Screening crystals that contain silicon by Young's modulus

Our target is a Young's modulus of 87.17 GPa, within 10.00 GPa, among 14 crystals that contain silicon. The Young's modulus is calculated one crystal at a time with PBE in VASP.

For reference, these are the volumes per atom of the candidates from earlier calculations.

| candidate | structure | volume per atom (Å³) |
|---|---|---|
| Si5SnC6 | Cm | 11.336 |
| CoAuSi2 | Pmc2_1 | 14.249 |
| Si3CO8 | C2 | 12.249 |
| Si2GeSnO8 | Cmmm | 9.540 |
| MnPtSi | half-Heusler | 16.325 |
| SiO2 | C2 | 17.506 |
| CoPdSiGe | P4mm | 13.705 |
| PdPtSi2 | Pmc2_1 | 15.218 |
| SiSn3O8 | R-3 | 10.440 |
| Ru2SiGe | Heusler | 13.345 |
| Hf3SiO8 | P-43m | 10.539 |
| SrAlCdSi2 | P3m1 | 24.310 |
| Mg4SiSnO8 | C2/m | 10.925 |
| SiGeO4 | Cmmm | 8.867 |

For crystals that contain silicon, earlier results suggest a simple rule: a larger volume per atom mostly means a lower Young's modulus. We follow it here. We begin with Si5SnC6, which gives 378.45 GPa. The value is too high. Going to a larger volume per atom, the next candidate is SrAlCdSi2 at 24.310 Å³, giving 62.32 GPa. That is too low, so next we take a crystal with a smaller volume per atom: SiO2, whose volume per atom is 17.506 Å³. It gives 55.68 GPa. SiO2 does not follow the rule of thumb, as its result lies further from the target. So the volume per atom alone does not settle it, and we continue. Since the result is below the target, we pick MnPtSi, with a smaller volume per atom of 16.325 Å³. Result: 80.84 GPa. This is the crystal we were looking for, found after four runs.